Which of the crystals that contain aluminium has the wanted effective electron mass: work so far

Which of the 8 crystals that contain aluminium reaches an effective electron mass of 0.464 mₑ, within 0.020 mₑ? We answer this by calculating candidates one at a time with PBE in ABINIT. We did not relax the structures with the same method. They had been relaxed with PBEsol before these calculations.

Earlier calculations already give the minimum direct gap for every candidate. These values are collected here.

\begin{tabular}{lr}
\hline
candidate & minimum direct gap (eV) \\
\hline
AlGaCu2O4 (P-3m1) & 2.1 \\
AlInO3 (R3c) & 2.5 \\
Al2SbAs (P-4m2) & 0.7 \\
AlGaInP3 (P3m1) & 1.1 \\
AlN (wurtzite) & 4.2 \\
Y3AlO6 (Cm) & 4.0 \\
RbAlO2 (Fd-3m) & 3.5 \\
Y3AlO6 (R3) & 4.8 \\
\hline
\end{tabular}

Within crystals that contain aluminium, earlier results link a larger minimum direct gap to a larger effective electron mass in most cases. This relation shapes the choice of candidates. The search begins with Y3AlO6 (R3), with an effective electron mass of 0.569 mₑ. That is too high, so the next candidate should have a smaller minimum direct gap. We chose Y3AlO6 (Cm), whose minimum direct gap is 4.0 eV, and it gives 0.454 mₑ. With this value inside the tolerance, the search is complete and this crystal is the answer.